# Screening antimony-doped crystals by substitution energy

Using r2SCAN+rVV10 in the unnamed code, we calculate the substitution energy of candidates from a set of 10 antimony-doped crystals, one at a time, until one lies within 0.090 eV of 0.451 eV. For each candidate, the change in volume per atom is known from previous calculations:

| candidate | crystal structure | defect | change in volume (%) |
|---|---|---|---|
| Si2Ge3Sn | Cm | Sb-doped, cell of 36 atoms | 1.229 |
| Mg3Pb4Se4S3 | R3m | Sb-doped, cell of 42 atoms | 0.609 |
| PdSeS | P2_1/c | Sb-doped, cell of 24 atoms | −2.435 |
| WMoTe4 | P-6m2 | Sb-doped, cell of 24 atoms | −1.438 |
| YScPt2Bi2 | P-4m2 | Sb-doped, cell of 24 atoms | −0.722 |
| Hf2Te3Se | P3m1 | Sb-doped, cell of 24 atoms | 0.979 |
| Si9Sn | R3m | Sb-doped, cell of 40 atoms | −0.353 |
| Pb6Te2Se3S | P3m1 | Sb-doped, cell of 36 atoms | −0.506 |
| CrMo3Se4S4 | P3m1 | Sb-doped, cell of 36 atoms | 2.447 |
| Ge3Bi2Te6 | R3m | Sb-doped, cell of 33 atoms | −0.710 |

Within antimony-doped crystals, earlier results link the two properties. Crystals with a larger change in volume per atom mostly have a higher substitution energy, and we pick the next candidate with this in mind. The first candidate is Sb-doped Si2Ge3Sn, and its substitution energy comes out as 0.943 eV. Too high. We pick Sb-doped Hf2Te3Se, whose change in volume per atom is smaller at 0.979 %, and obtain 1.538 eV. The result for Sb-doped Hf2Te3Se breaks the rule of thumb, a reminder that the change in volume per atom is not the only factor. The search continues. To bring the result down, we choose Sb-doped Si9Sn, whose change in volume per atom of −0.353 % is smaller. Its result is 0.396 eV. This is the one we were looking for, found after three runs.